### ZnCd3Se4 (Pm): mean nearest-neighbour distance as a function of strain along [100] under uniaxial stress

The question is at which strain along [100] under uniaxial stress the mean nearest-neighbour distance of ZnCd3Se4 (Pm) reaches 2.5630 Å, within 0.0004 Å. Calculations with r2SCAN in VASP 6.6.1 answer it. Only the settings 0, +0.8, +1.6 and +2.4 % are available for runs.

Starting at 0 % gives a value of 2.5569 Å. The result up to now is too low. The relevant fact is that stretching a crystal usually moves its atoms apart. This points toward +1.6 %. At +1.6 % the value is 2.5631 Å. The target is met at +1.6 %. The value there is 2.5631 Å. The search used two runs. A value of exactly 2.5630 Å is expected near +1.574 %, by interpolation between the runs.